Screening crystals of space group R3m that contain arsenic for a target shear modulus

The search covers 10 crystals of space group R3m that contain arsenic for a shear modulus of 12.4 GPa ± 3.0 GPa. Each candidate is calculated separately with PET-OMat-S in UPET 0.3.1.

The mean nearest-neighbour distance of each candidate is known from earlier calculations and is listed below.

```
candidate	mean nearest-neighbour distance (Å)
Al3Ga2As5	2.48
In5Sb3As2	2.77
VInAsN	2.25
Ga5Sb2As2P	2.50
K4ZnAsP	2.89
Al5Sb3AsP	2.54
GaBAsN	1.81
TiNbAsC	2.32
GaB3SbAs3	2.20
ZnGeAsP	2.41
```

Among crystals of space group R3m that contain arsenic, a larger mean nearest-neighbour distance has mostly gone with a lower shear modulus in earlier results. The search uses this to choose candidates. The first candidate is TiNbAsC, with a shear modulus of 76.3 GPa. The result is above target. Next is In5Sb3As2, with a larger mean nearest-neighbour distance of 2.77 Å, giving 18.5 GPa. The last two results, joined by a straight line, point to a mean nearest-neighbour distance of about 2.82 Å. Next is K4ZnAsP (2.89 Å): 7.4 GPa. The search rule, applied to the data collected, narrows the required mean nearest-neighbour distance to between 2.77 Å and 2.89 Å. None of the candidates still untested lies inside these limits. K4ZnAsP came closest, with 7.4 GPa. The search is therefore stopped without a crystal that meets the target of 12.4 GPa.